## Adjustment of biaxial strain in the (111) plane to meet a phonon-limited electron mobility at 300 K in the strained plane specification for BN (zinc blende)

To find the biaxial strain in the (111) plane that brings the phonon-limited electron mobility at 300 K in the strained plane of BN (zinc blende) to 1349.70 cm²/(V s) (within 40.00 cm²/(V s)), a series of PBEsol calculations was run in Quantum ESPRESSO 7.5. The mobility also draws on other calculations: HSE06 bands from VASP, and GGA electron–phonon couplings from Quantum ESPRESSO. Runs are available only at -2, -1, 0, +1 and +2 %.

Starting at −2 % yields 1535.07 cm²/(V s). Too high at the extreme setting means every candidate left lies on one side of it. The next run uses 0 % and returns 1143.49 cm²/(V s). From the last two points, a linear estimate places the target at about −1.1 %. The run at −1 %, the closest setting, returns 1340.36 cm²/(V s). The result meets the target (1349.70 cm²/(V s)) within tolerance. Search complete.

Run log, in chronological order:

| strain (%) | phonon-limited electron mobility at 300 K in the strained plane (cm²/(V s)) |
|---|---|
| −2 | 1535.07 |
| 0 | 1143.49 |
| −1 | 1340.36 |